It is to be determined at which pressure the lattice parameter a of Cu3Pt (Cu3Au type) reaches 3.67 Å, within 0.01 Å. This is answered by calculations with MEAM in LAMMPS 22 Jul 2025. No setting other than 0, 2.5, 5 and 7.5 GPa can be used in a run.

The search is started at 0 GPa, where 3.71 Å is found. So far the result is too high. It is known that pressure usually shortens the lattice parameters. The search is therefore moved to 2.5 GPa, and 3.69 Å is obtained. From a linear estimate based on the last two results, the target is expected near 5.0 GPa. The closest setting that can be used is 5 GPa, where 3.67 Å is obtained. This result is accepted as within the tolerance, and the search is concluded.

The runs described in this section are collected below in the sequence in which they were made.

| pressure (GPa) | a (Å) |
|---|---|
| 0 | 3.71 |
| 2.5 | 3.69 |
| 5 | 3.67 |